The task is to find the pressure that brings the change in volume per atom of AlGa (P4/mmm) to −7.86 %, within 0.30 %, with PBE calculations in VASP 6.6.1. No settings other than 2, 4, 6 and 8 GPa were accessible to the calculations.

The first run, at 2 GPa, gives −2.91 %. The first run, at the extreme end of the available settings, gives a value above the target, so only the settings on one side remain. The next is 4 GPa, which gives −5.43 %. A linear estimate from the last two runs puts the target near 5.9 GPa. The closest setting available is 6 GPa, which gives −7.65 %. This falls within the tolerance, which concludes the search.